**Searching crystals that contain silicon for a target linear thermal expansion coefficient at 300 K**

The question is which of 10 crystals that contain silicon reaches a linear thermal expansion coefficient at 300 K of 7.12 ×10⁻⁶/K, with a tolerance of 0.40 ×10⁻⁶/K. PBEsol calculations in VASP test one candidate at a time.

The table lists the Debye temperature for each candidate, taken from earlier calculations.

```json
[
  {"candidate": "CoSi", "structure": "C2/m", "elastic Debye temperature (K)": 613.24},
  {"candidate": "SiC", "structure": "Imm2", "elastic Debye temperature (K)": 976.86},
  {"candidate": "TiSi2C3", "structure": "I-4m2", "elastic Debye temperature (K)": 724.35},
  {"candidate": "RuOs3Si4", "structure": "Im-3m", "elastic Debye temperature (K)": 463.35},
  {"candidate": "TiRu2Si", "structure": "P4/mmm", "elastic Debye temperature (K)": 557.53},
  {"candidate": "SrAg2Si2", "structure": "I4/mmm", "elastic Debye temperature (K)": 342.39},
  {"candidate": "ZrSi2", "structure": "Cmcm", "elastic Debye temperature (K)": 588.01},
  {"candidate": "Ba3Al3Si2GeH3", "structure": "R3", "elastic Debye temperature (K)": 373.65},
  {"candidate": "CaCu2Si2", "structure": "I4/mmm", "elastic Debye temperature (K)": 467.81},
  {"candidate": "ZrMoSi", "structure": "Pnma", "elastic Debye temperature (K)": 498.51}
]
```

For crystals that contain silicon, earlier results show that the linear thermal expansion coefficient at 300 K is mostly smaller when the Debye temperature is higher, so the next candidate is chosen with that in mind. Calculated first, ZrMoSi gives a linear thermal expansion coefficient at 300 K of 6.08 ×10⁻⁶/K. That lies below the target. Choosing a lower Debye temperature leads to RuOs3Si4, at 463.35 K, which gives 7.24 ×10⁻⁶/K. This crystal meets the target within the tolerance, which ends the search.